# Finding the biaxial strain in the (0001) plane at which ZnS (wurtzite) reaches a target band gap

At what biaxial strain in the (0001) plane is the band gap of ZnS (wurtzite) equal to 2.162 eV, within 0.004 eV? We answer with PBEsol runs in FLEUR MaX-R8.1. The available settings are limited to 0, +0.75, +1.5 and +2.25 %.

We begin at +2.25 % and obtain 2.040 eV.

Result of the first run: too low, at the end of the range. Hence the search continues on the one remaining side, with +0.75 %, which gives 2.161 eV. This matches 2.162 eV within the tolerance, which ends the search.